## Finding the strain along [100] under uniaxial stress that gives W3MoC4 (Imm2) the transverse strain we want

I searched for the strain along [100] under uniaxial stress at which the transverse strain of W3MoC4 (Imm2) is −0.184 %, give or take 0.040 %, using MACE-MPA-0 in MACE. For the setting itself, the options are limited to -1.5, -0.75, +0.75 and +1.5 %.

Starting at −0.75 %, the calculation gave 0.195 %.

With the current value too high, and given that a crystal that is stretched in one direction usually shrinks across it, the sensible next step was +1.5 %. It produced −0.383 %.

Drawing a straight line through the last two results puts the target near +0.73 %, so I went to the closest setting, +0.75 %, and got −0.193 %.

Since that falls inside the tolerance, no further runs were needed. In total it took three runs.